I searched for the strain along [001] under uniaxial stress at which the minimum direct gap of Al4Sb2AsP (Cm) comes to 1.619 eV, with a tolerance of 0.006 eV, running mBJ in VASP. All geometries had been relaxed with HSE06 before I ran these calculations. Runs are only possible at -3, -1.5, 0, +1.5 and +3 %, so I'll stick to those.

First I tried 0 %. That gives 1.648 eV. The value is above the target, and with a single point I can't tell the direction, so I tried -3 % next, which gives 1.671 eV. A linear estimate from the last two runs gives roughly +3.8 %, so the next run was at +3 %, the closest I can do, with 1.559 eV. The results at 0 % and +3 % are on either side of the target, so I picked +1.5 % in between and got 1.621 eV. This is close enough to 1.619 eV, so no further runs were needed.

If it helps, all the runs mentioned above are collected below, oldest first.

```
strain (%)  minimum direct gap (eV)
0                             1.648
-3                            1.671
3                             1.559
1.5                           1.621
```